### Target mean nearest-neighbour distance search across crystals of three elements

Goal: find which of 13 crystals of three elements has a mean nearest-neighbour distance of 2.262 Å, within 0.050 Å. We calculate the mean nearest-neighbour distance one candidate at a time with PBE+D3(BJ) in ABINIT.

Known beforehand for all candidates, the mean atomic mass is:

| candidate | structure | mean atomic mass (u) |
|---|---|---|
| AgBiO2 | P4mm | 87.21 |
| CuBiO2 | P4mm | 76.13 |
| Sb4Te5Se | R-3m | 120.40 |
| AuBiO2 | P4mm | 109.49 |
| AlHO2 | Pnma | 15.00 |
| Hg3TeS2 | C2 | 132.25 |
| AlInS3 | Cm | 47.60 |
| AlAg2F5 | P4/mmm | 42.21 |
| Ga2SeS | P-3m1 | 62.62 |
| AlHO2 | Pmn2_1 | 15.00 |
| MgB2I8 | P-3m1 | 96.47 |
| Hg2PI | R3m | 139.76 |
| GaInO2 | P-6m2 | 54.14 |

Within crystals of three elements, earlier results show that a higher mean atomic mass mostly means a larger mean nearest-neighbour distance. The search relies on this rule for these crystals only.

We start with AlHO2 (Pnma) and get 1.371 Å. Since the value is too low, we try MgB2I8, which has a higher mean atomic mass (96.47 u). Result: 2.313 Å. The linear estimate from the last two results points to a mean atomic mass near 92.06 u. The closest remaining candidate is AgBiO2, at 87.21 u. Result: 2.293 Å. This crystal is the one the search looks for, so it stops here.